Search among 8 crystals that contain oxygen for an effective electron mass of 0.281 mₑ, tolerance 0.010 mₑ. Method: BLYP in Quantum ESPRESSO, one candidate per run. Structures were not relaxed in these runs. They had been relaxed earlier with PBE. The candidates and their band gap, as found in earlier calculations, are as follows.

```
candidate,structure,band gap (eV)
YAlO3,cubic perovskite,3.0
YAlSi2O7,C2/m,4.7
Lu2SiGeO7,Pm,4.1
ZrO2,P4_2/nmc,4.1
SiGeO4,F-43m,4.1
Ga2O3,C2/m,2.1
GeSnO4,F-43m,1.8
LuYSi2O7,C2/m,5.0
```

Guide for the choice: among crystals that contain oxygen, a larger band gap has mostly come with a larger effective electron mass in earlier results.

1. First candidate: Lu2SiGeO7. Its effective electron mass is 0.490 mₑ.
2. The result is above target. We move to a smaller band gap and pick YAlO3 (3.0 eV). Result: 0.486 mₑ.
3. Above target. Next candidate: GeSnO4, whose band gap is smaller at 1.8 eV. Result: 0.275 mₑ.

That matches the target of 0.281 mₑ. This is the crystal sought.